Finding a crystal with a target band gap among crystals that contain potassium

Among 10 crystals that contain potassium, I looked for one with a band gap of 2.595 eV (within 0.200 eV), calculating candidates one by one with GLLB-SC in GPAW. The geometries used here come from an earlier relaxation with r2SCAN. Each candidate's mean atomic mass, which was available beforehand, is given below.

| candidate | structure | mean atomic mass (u) |
|---|---|---|
| KTi2BiO6 | Fm-3m | 44.0 |
| Cs2KAsI6 | Fm-3m | 114.1 |
| K3BrO | Pm-3m | 42.6 |
| K3PCl6 | Fm-3m | 36.1 |
| K3BiCl6 | Fm-3m | 53.9 |
| K6ZnSe4 | P6_3mc | 56.0 |
| KI | rock salt | 83.0 |
| Cs2KInI6 | Fm-3m | 118.1 |
| K3Bi | Fm-3m | 81.6 |
| K2ZrO3 | Pnma | 36.2 |

The choice of the next candidate is guided by earlier results for crystals that contain potassium, in which a higher mean atomic mass mostly coincided with a smaller band gap. Starting with KI, the result is 7.312 eV. Since the result is above the target, I chose a crystal with a higher mean atomic mass, namely Cs2KInI6 (118.1 u), which gave 2.711 eV. This crystal is accordingly the one that was being looked for, and no further candidates need to be examined.